**Looking among crystals of space group P-43m that contain phosphorus for a given effective electron mass**

Target: an effective electron mass of 0.46 mₑ (tolerance 0.01 mₑ) among 8 crystals of space group P-43m that contain phosphorus. I run LDA in GPAW on one candidate after another. From earlier calculations I already have the band gap of each candidate:

| candidate | band gap (eV) |
|---|---|
| AlB3P4 | 0.802 |
| AlGa3P4 | 1.469 |
| Al3InP4 | 1.612 |
| Al4As3P | 1.210 |
| Ga4As3P | 0.755 |
| Ga4AsP3 | 1.177 |
| Al4AsP3 | 1.134 |
| Al3GaP4 | 1.472 |

Among crystals of space group P-43m that contain phosphorus, a larger band gap has mostly gone with a larger effective electron mass in earlier results, so I let the band gap guide my choice.

Run 1 is AlGa3P4, giving 0.31 mₑ.

The result is too low. Next is Al3InP4, with a band gap of 1.612 eV, which is larger. It gives 0.46 mₑ.

It matches 0.46 mₑ within the tolerance, so this is the crystal I wanted.